This search covers 12 crystals that contain oxygen, and the aim is an effective hole mass of 3.4 mₑ within 0.1 mₑ. Candidates are calculated one by one with r2SCAN in VASP 6.6.1.

Earlier calculations give the band gap of each candidate, as listed below.

| candidate | band gap (eV) |
|---|---|
| TiSi3O8 (C2/m) | 2.206 |
| Ti2Pb3O7 (I4/mmm) | 1.848 |
| NaTlO (P6_3mc) | 1.353 |
| Ca2SiO4 (Pnma) | 4.754 |
| La2TiPbO6 (R-3) | 2.401 |
| MgZn3O4 (P3m1) | 1.669 |
| HfTiPb3O7 (I4mm) | 1.742 |
| SrTiAl2O6 (P4/mmm) | 0.551 |
| LaYAl2O6 (P2_1/c) | 3.998 |
| MgZnAl4O8 (Cm) | 4.082 |
| Ba3ZrSn2O9 (P4/mmm) | 2.226 |
| LaScAl2O6 (P-3m1) | 4.031 |

For crystals that contain oxygen, earlier results point to a link: a larger band gap usually comes with a larger effective hole mass. The search uses this as a guide. Starting with Ba3ZrSn2O9, the calculation gives 1.8 mₑ. Since the result is below the target, the next candidate has a larger band gap. The choice is MgZnAl4O8 (4.082 eV), which gives 3.4 mₑ. Its value matches the target of 3.4 mₑ within the tolerance, so the search ends here.